**Screening crystals that contain selenium by effective electron mass**

The task is to find which of 9 crystals that contain selenium has an effective electron mass of 1.064 mₑ, give or take 0.040 mₑ. Each candidate is calculated in turn with rev-vdW-DF2, using CP2K. The atomic positions and cell shapes come from an earlier relaxation with r2SCAN, a different method from the one used for the values themselves.

Earlier calculations already provide the band gap of each candidate, as listed below.

| candidate | band gap (eV) |
|---|---|
| ZnSiPbSe4 (I-4) | 0.98 |
| Zn6Cd6Te2SeS9 (P31m) | 0.56 |
| TaCu3Se3S (R3m) | 1.64 |
| TaCu3Se4 (P-43m) | 1.61 |
| ZnGePbSe4 (I-4) | 0.61 |
| Zn3Te2Se (P3m1) | 0.42 |
| ZnSnPbSe4 (I-4) | 0.60 |
| TaCu3SeS3 (R3m) | 1.82 |
| Ge3Sn2Te4Se (R3m) | 0.44 |

Among crystals that contain selenium, a larger band gap has mostly gone together with a larger effective electron mass in earlier results, and the search makes use of this.

Starting with TaCu3SeS3, we find an effective electron mass of 1.177 mₑ. Too high, so we move to a smaller band gap. The choice is TaCu3Se3S, whose band gap is 1.64 eV, and its result is 1.100 mₑ. This is close enough to the target of 1.064 mₑ, so this crystal is the one the search was looking for, found after two runs.